At which biaxial strain in the (111) plane does the density of NbNiSi (half-Heusler) reach 6.91 g/cm³? A deviation of 0.01 g/cm³ is allowed. The runs use LDA in GPAW. The settings at which a calculation may be performed are restricted to -2.25, -1.5, -0.75 and 0 %.

The search begins at −0.75 %. There the value is 6.97 g/cm³.

So far the result was too high. It is known that stretching a crystal usually lowers its density. That pointed to 0 % as the next setting. The run gave 6.91 g/cm³. The value is close enough to the target. No further runs are needed.